**Finding the share of Mn replaced by Re that gives Mn2Al (I4/mmm) the lattice parameter c we want**

Suppose we want the lattice parameter c of Mn2Al (I4/mmm) to be 9.4140 Å, give or take 0.0400 Å. What share of Mn replaced by Re is needed? Calculations with r2SCAN, using VASP 6.6.1, will tell us. Runs are possible at 0, 25, 50, 75 and 100 %, and at no other settings in between or beyond these.

Our first calculation is at 25 %. The result is 9.0449 Å.
We are below the target, and we cannot tell from one result which way to go. A run at 50 % gives 9.2524 Å.
Using a linear estimate based on the last two runs, the target should lie at about 69 %. We try 75 %, the nearest available setting, which gives 9.4067 Å.
That is close enough to the target of 9.4140 Å, and we can stop.